One candidate at a time, the longitudinal speed of sound is calculated with MACE-MPA-0 in MACE until one of 14 crystals that contain silicon gives 5.2 km/s within 0.2 km/s. Listed below, the mean atomic mass of every candidate, known beforehand.

| candidate | mean atomic mass (u) |
|---|---|
| ZrHfCo4Si3Ge (Amm2) | 66 |
| Zr3Si3N8 (C2) | 34 |
| Co5NiSi3 (Amm2) | 49 |
| NbSi2 (I4/mmm) | 50 |
| Zr2AlSi2 (Immm) | 53 |
| Ni4SiSn3 (Pm) | 77 |
| La2MgSiO6 (R-3) | 43 |
| Cd4SiSnO8 (P2/m) | 52 |
| NiPtSi (I-4m2) | 94 |
| VMn2Si (Heusler) | 47 |
| ZnSiN2 (P3m1) | 30 |
| Ni3PtSi4Ge4 (I4/mmm) | 65 |
| Al2SiO5 (Cmcm) | 20 |
| SiC (zinc blende) | 20 |

Earlier results for crystals that contain silicon show that a higher mean atomic mass mostly goes with a lower longitudinal speed of sound. This guides the choice of the next candidate. Run 1: Co5NiSi3. Result 6.4 km/s. The result is too high. The next candidate is Ni3PtSi4Ge4, with a higher mean atomic mass of 65 u. It gives 5.1 km/s. The target was 5.2 km/s, and this crystal meets it. Search stopped after two runs.